### Screening crystals of space group P3m1 for a prescribed band gap

The question to be answered is which of 13 crystals of space group P3m1 has a band gap of 2.17 eV, within 0.20 eV. The band gap is calculated for one candidate at a time with SCAN in GPAW. Prior to these calculations, each crystal structure was relaxed with r2SCAN. The search is guided by the mean atomic mass, which is known for each candidate and given in the table below.

| candidate | mean atomic mass (u) |
|---|---|
| Ga3InP4 | 56 |
| AlGaBAs3 | 55 |
| AlSiCN | 20 |
| ScCuS2 | 43 |
| ScAgS2 | 54 |
| Si5Sn | 43 |
| Ru3SiGe4 | 78 |
| Ge4SnC | 70 |
| Al2Ga3InP6 | 47 |
| GaBN2 | 27 |
| Si2GeSn | 62 |
| ScGa2BN4 | 31 |
| YGa2BN4 | 37 |

Earlier results for crystals of space group P3m1 show that those with a higher mean atomic mass mostly have a smaller band gap. This is used to guide the choice of the next candidate.

A first calculation is made for Si2GeSn, giving 0.00 eV.

A value below the target calls for a crystal with a lower mean atomic mass. The choice falls on YGa2BN4 (37 u), which yields 2.10 eV.

This result is within the tolerance of the target, so the search among the crystals is complete.